The goal is to find the biaxial strain in the (10-10) plane that brings the minimum direct gap of ZnHgS2 (P3m1) to 0.420 eV, with a tolerance of 0.005 eV. Each run is a PW91 calculation in FLEUR. The structures used here come from an earlier relaxation with PBEsol. You can only run the calculation at the following settings: -1, -0.5, 0, +0.5 and +1 %.

Starting at 0 %, we obtain 0.460 eV.

Too high so far. Since one run says nothing about the direction, we add a run at -1 %. It gives 0.474 eV.

The direction was wrong. A run on the other side, at +0.5 %, gives 0.421 eV.

The result is within the tolerance, and the search is finished after three runs.